# Choice of share of Fe replaced by Mn for a target volume per atom in Fe (bcc)

Task: find the share of Fe replaced by Mn that brings the volume per atom of Fe (bcc) to 10.82 Å³ (tolerance 0.02 Å³). Method: PBEsol, program: the unnamed code. Admissible settings: 0, 25, 50 and 100 %. No intermediate values can be computed.

At 100 %, the first run yields 10.47 Å³. The first run lies at a limit of the range, and its result is too low. Only one direction is left. The run at 50 % gives 10.66 Å³. The linear estimate from the last two runs is about 8 %. The next run is at the nearest setting, 0 %, and gives 10.83 Å³. This meets the target 10.82 Å³ within the tolerance. The search ends, having taken three runs.

All runs are summarised below, in the order of execution.

```
share replaced (%),volume per atom (Å³)
100,10.47
50,10.66
0,10.83
```